Crystals that contain titanium: a search by volume per atom

I look among 12 crystals that contain titanium for one with a volume per atom of 15.07 Å³, within 0.40 Å³. Each candidate is calculated separately with PBE in the unnamed code.

Below is the mean atomic mass of all candidates, known before the search.

| candidate | structure | mean atomic mass (u) |
|---|---|---|
| Y2TiAlO6 | P4/mmm | 35 |
| Ti5CoSb2 | I4/mcm | 68 |
| Ti2CdPb | Imma | 104 |
| ZrTiN2 | C2/m | 42 |
| Ti2W3 | Fmmm | 129 |
| Zr2TiPb3O9 | Amm2 | 66 |
| La2TiCuS6 | Fm-3m | 58 |
| TiCo2Sn | Heusler | 71 |
| ZrTiN2O | Cc | 37 |
| BaSrTi2O6 | Amm2 | 42 |
| NaCa2LaTi4O12 | P-42m | 31 |
| BaSrHfTiO6 | Pmm2 | 55 |

To pick candidates, I rely on what earlier results show for crystals that contain titanium: those with a higher mean atomic mass mostly have a larger volume per atom.

I start with La2TiCuS6. The calculation gives 20.62 Å³.

This is too high, so I take a crystal with a lower mean atomic mass next: NaCa2LaTi4O12, whose mean atomic mass is 31 u. It gives 11.62 Å³.

Too low. The next candidate should have a higher mean atomic mass, so I pick BaSrHfTiO6 (55 u), which gives 13.76 Å³.

At this point I have to report that the search found nothing. From the rule I followed and the results collected, the mean atomic mass of the wanted crystal should lie between 55 u and 58 u. No candidate still on my list has a mean atomic mass in that range. For comparison, the closest result was BaSrHfTiO6's, 13.76 Å³.